The aim here is to find the biaxial strain in the (0001) plane at which GeSnSe3S (P3m1) has a mean nearest-neighbour distance of 2.5893 Å, within 0.0010 Å, using r2SCAN+D3(BJ) calculations in GPAW. Runs are possible at -2.4, -1.6, -0.8 and 0 % and at no other setting.

The search begins with a run at -0.8 %. The result is 2.5809 Å. At this point the result is too low. It is known that stretching a crystal usually moves its atoms apart, so the search moves to 0 %, obtaining 2.5899 Å. With this value inside the tolerance, the workflow finishes.